The question addressed is which pressure gives ZnTe (wurtzite) a density of 5.883 g/cm³ to within 0.030 g/cm³. The answer comes from a series of PET-OMAD-S calculations in UPET. The available settings are 0, 1.5, 3 and 6 GPa, and runs at any other setting are not possible.

At 0 GPa, the starting point, the result is 5.718 g/cm³. The value obtained so far is too low. Because pressure raises the density, the search moves to 3 GPa, which gives 6.038 g/cm³. The linear estimate from the last two runs is about 1.5 GPa. Taking the nearest available setting, 1.5 GPa, the calculation gives 5.887 g/cm³. With this, the target of 5.883 g/cm³ is met within the tolerance, and no further runs are needed.